Target for this series: a band gap of 1.56 eV for Al5InTe3Se3 (single layer), within 0.03 eV, by adjusting the biaxial strain in its plane. Calculations are done with LDA in CP2K. It should be recorded that runs were possible at 0, +1, +2 and +4 % and at no other settings.

The first run, at 0 %, gave 1.79 eV. Because the first run was made at the extreme setting and its result was too high, the search can proceed in one direction only. The run at +1 % followed and gave 1.67 eV.

A linear estimate from the last two results places the target near +1.9 %. The run at +2 %, the closest setting available, gave 1.55 eV. The target is thus met within the tolerance, and the search concludes.

The following table lists the runs in the order of their execution.

| strain (%) | band gap (eV) |
|---|---|
| 0 | 1.79 |
| 1 | 1.67 |
| 2 | 1.55 |